# Biaxial strain in the (0001) plane required for a target volume per atom in HfNbN2 (P-6m2)

Target: a volume per atom of 11.257 Å³ for HfNbN2 (P-6m2), within 0.020 Å³. Variable: biaxial strain in the (0001) plane. Method: PBE in Quantum ESPRESSO 7.5. Runs are available only at 0, +0.5, +1 and +1.5 %.

Run 1 at 0 % yields 11.222 Å³. The last result was too low. Given that stretching a crystal usually gives it more volume, +1 % is chosen next. It yields 11.389 Å³. Between 0 % and +1 % lies the target. At +0.5 % the value is 11.306 Å³. No setting meets the tolerance. The target 11.257 Å³ lies between the results of the neighbouring settings 0 % and +0.5 %, but neither is close enough. The closest is 0 %, at 11.222 Å³. Linear interpolation between the two reaches the target at about +0.21 %.